Search for Nb3Mo2CN4 (Amm2): at what biaxial strain in the (001) plane is the mean nearest-neighbour distance equal to 2.201 Å, within 0.002 Å? Each run is a PBE calculation in Quantum ESPRESSO. Runs are available only at -1.5, -0.75, 0, +0.75 and +1.5 %.

The search starts at 0 %. The result is 2.211 Å.

The value so far is too high. Since stretching a crystal usually moves its atoms apart, the next setting is -1.5 %. It gives 2.190 Å.

By a straight line through the last two results, the target lies near -0.71 %. So the next run is at -0.75 %. It gives 2.201 Å.

That is close enough to 2.201 Å. Search done after three runs.